## Screening point defects in crystals that contain vanadium for a target defect formation energy

Using PBE in the unnamed plane-wave code, candidates from 13 point defects in crystals that contain vanadium are calculated in turn to find a defect formation energy of -1.3 eV, within 0.3 eV.

The candidates, with maximum shift of a host atom as known from earlier calculations:

```
candidate,crystal structure,defect,max. shift of a host atom (Å)
Hf2V2SiGe,P4mm,"H interstitial, cell of 25 atoms",0.04
VW2N3,Amm2,"N vacancy (next to 6 W), cell of 29 atoms",0.04
Ti2VWO8,Cmm2,"O vacancy (site 1 of 4), cell of 23 atoms",0.40
Sr3VRuO7,I4mm,"H interstitial, cell of 25 atoms",0.30
TaNbVN3,Amm2,"V-on-Nb antisite, cell of 30 atoms",0.04
V2AlO4,I4_1/amd,"V vacancy, cell of 27 atoms",0.16
VMoN2,P6_3/mmc,"V-on-Mo antisite, cell of 32 atoms",0.03
V2CoNiSi2,P-4m2,"Si-on-Ni antisite, cell of 24 atoms",0.05
LuVO4,I4_1/amd,"V vacancy, cell of 35 atoms",0.14
V2ZnO6,C2,"Zn vacancy, cell of 35 atoms",0.83
TiVW2O8,Immm,"Ti-on-W antisite, cell of 36 atoms",0.14
BiVO4,Pbcn,"Bi-on-V antisite, cell of 48 atoms",0.34
VWMoSi6,Fmm2,"Si vacancy (next to 1 Mo, 5 Si, 3 V and 1 W), cell of 26 atoms",0.09
```

For point defects in crystals that contain vanadium, earlier calculations found a higher defect formation energy mostly where the maximum shift of a host atom is larger. The next candidate is picked on that basis.

The first candidate is the O vacancy in Ti2VWO8. Its defect formation energy comes out as 4.8 eV.

The value lies above the target. A smaller maximum shift of a host atom is called for, and the V vacancy in LuVO4, at 0.14 Å, gives 16.4 eV.

For the V vacancy in LuVO4 the value moved away from the target, against the rule of thumb. The maximum shift of a host atom alone does not decide, and the search continues. Since the value is too high, the H interstitial in Hf2V2SiGe is tried next for its smaller maximum shift of a host atom of 0.04 Å. It gives -0.3 eV.

Linear estimate from the last two results: a maximum shift of a host atom of about 0.03 Å. Next is the V-on-Mo antisite in VMoN2 (0.03 Å), the closest left, with -1.2 eV.

Found after four runs: this crystal is within the tolerance of the target value.